Selection of crystals of space group P3m1 by bulk modulus

The search seeks, among 13 crystals of space group P3m1, one with a bulk modulus of 54 GPa to within 1 GPa, calculating each candidate in turn with PBE+D3 in CP2K. Earlier calculations give the following volumes per atom for the candidates.

```
candidate   volume per atom (Å³)
AlIn2AsP2                 25.072
ZnCdTe2                   31.985
CdZnS2                    22.459
Cd2Hg2SeS3                26.633
Cd4Hg2Se5S                28.622
In3As2P                   28.106
Al2GePbI2                 29.208
Zn2Cd2TeS3                24.549
AlInAsP                   24.518
AlIn3SbAs3                29.273
Cd3TeSeS                  29.494
GaIn2Sb3                  33.913
Al3SbAsP                  24.313
```

Earlier results for crystals of space group P3m1 show that those with a larger volume per atom mostly have a lower bulk modulus, which guides the choice of candidates.

The first candidate, ZnCdTe2, gives a bulk modulus of 43 GPa.

Too low, so the search turns to a smaller volume per atom, choosing Cd4Hg2Se5S (28.622 Å³), which gives 49 GPa.

From the last two results, a linear estimate gives a volume per atom of about 25.820 Å³. The closest candidate left is AlIn2AsP2 (25.072 Å³), which gives 64 GPa.

A straight line through the last two results puts the target at a volume per atom of about 27.439 Å³. Of those left, In3As2P comes nearest (28.106 Å³) and gives 55 GPa.

This crystal is therefore the one sought, and the search ends.